Among 9 crystals that contain indium, we want one with a volume per atom of 27.947 Å³, accepting a deviation of up to 0.500 Å³. The candidates are run one by one with PBEsol in GPAW.

To guide the choice, the table gives the mean atomic mass of every candidate, which we already have.

```
candidate    structure  mean atomic mass (u)
ZrIn              Pnma                   103
TiInRu2         P4/mmm                    91
InSb3Te4Se2         Cm                   115
LiInAgPd         F-43m                    84
Ti4InGeC2        P-6m2                    50
InBi         CsCl type                   162
In4AsP3          P-4m2                    78
Al2GaInP4        P-42m                    45
Al4In2As3P3       P3m1                    55
```

We let earlier results guide the search. For crystals that contain indium, those with a higher mean atomic mass have mostly shown a larger volume per atom. For the first candidate, In4AsP3, the result is 25.993 Å³. Since the value is too low, we picked TiInRu2, which has a higher mean atomic mass of 91 u. The result is 15.140 Å³. For TiInRu2 the value went the wrong way, which shows that the mean atomic mass alone does not decide the outcome. Since the value is too low, we picked InBi, which has a higher mean atomic mass of 162 u. The result is 27.805 Å³. The result lies close enough to 27.947 Å³, which makes this crystal the one we wanted. The search ended after three runs.